The band gap of Cd4Te2SeS (Cm) is to reach 2.0 eV, within 0.1 eV, by choice of the thickness of a film with (010) faces. Runs use PBEsol in VASP. No settings other than 4.4, 6.6, 8.8 and 11 Å are available for runs.

First run at 11 Å: 1.2 eV. The result of the first run, made at an end of the range, is too low. Only settings on one side are left, and 8.8 Å comes next, giving 1.4 eV. The change was in the right direction but insufficient, so 6.6 Å is next: 1.5 eV. The last step went the right way but not far enough. At 4.4 Å the result is 2.0 eV. This meets the target within the tolerance. The search ends after four runs.